The question for LiOsO3 (R-3c) is at which biaxial strain in the (10-10) plane its mean nearest-neighbour distance reaches 1.8984 Å, within 0.0020 Å. We answer it with PBEsol calculations in VASP. The calculations can be done at -1.5, 0, +1.5 and +3 % and at no other settings.

Our first calculation was done at +1.5 %. It gives 1.9220 Å. Our current value was too high. Physics helps here: stretching a crystal usually moves its atoms apart. That fixes the side of the next setting, 0 %, and the run there gave 1.9107 Å. From a linear estimate through the last two points, the target lies near -1.6 %. We ran the closest available setting, -1.5 %, and obtained 1.8980 Å. The value is within the tolerance, and we stopped the search at this point, after three runs in total.